I looked for the pressure that brings the density of Co8SiGe3 (P-6m2) to 9.39 g/cm³, within 0.01 g/cm³, using PBEsol in Quantum ESPRESSO and trying one setting after another. Runs are possible only at 0, 2.5, 5 and 7.5 GPa, so that is the set of settings to choose from.

At 0 GPa, the first calculation came out at 9.11 g/cm³. The value so far was too low, and since pressure raises the density, the next setting had to lie on the side that corrects this. I chose 2.5 GPa, which gave 9.21 g/cm³.

On a straight line through the previous two points the target falls at about 7.0 GPa. Taking the nearest setting, 7.5 GPa, gave 9.39 g/cm³. Since this lies within the tolerance, the search was complete after three runs.